Here the task was to find, among 14 crystals that contain lead, a crystal with a minimum direct gap of 1.612 eV (tolerance 0.100 eV). We worked through them one by one with HSE06@PBE calculations in GPAW 26.7.0. The geometries came from an earlier relaxation with PBE.

The table below gave the mean atomic mass of each candidate, known before the search started.

| candidate | mean atomic mass (u) |
|---|---|
| WPbO4 (I4_1/amd) | 75.8 |
| Sr2HfPbO6 (P4/m) | 65.7 |
| W2Pb6Br3ClO10 (Amm2) | 93.0 |
| CdPbS2 (P3m1) | 95.9 |
| Rb2SnPbBr6 (P4/mmm) | 97.6 |
| Sr2Hf3PbO9 (P4/mmm) | 70.8 |
| SrPb2Cl6 (I4/mmm) | 79.4 |
| MgPbTeSe (R3m) | 109.5 |
| Pb6Te3Se2S (C2) | 151.3 |
| BaPbSeS (R3m) | 113.9 |
| Si3Pb2C5 (C2) | 55.9 |
| HfPbSO2 (P4/mmm) | 89.9 |
| Cs2GePbBr6 (P4/mmm) | 102.5 |
| Cs2Pb2I3Cl3 (Pmmm) | 116.7 |

Among crystals that contain lead, earlier results showed a higher mean atomic mass mostly going with a smaller minimum direct gap, and that guided which candidate we picked. The search began with MgPbTeSe, at 1.377 eV. Since the result was below the target, we moved to a lower mean atomic mass and took Cs2GePbBr6 (102.5 u), which gave 1.611 eV. That result met the target, and we were done after two runs.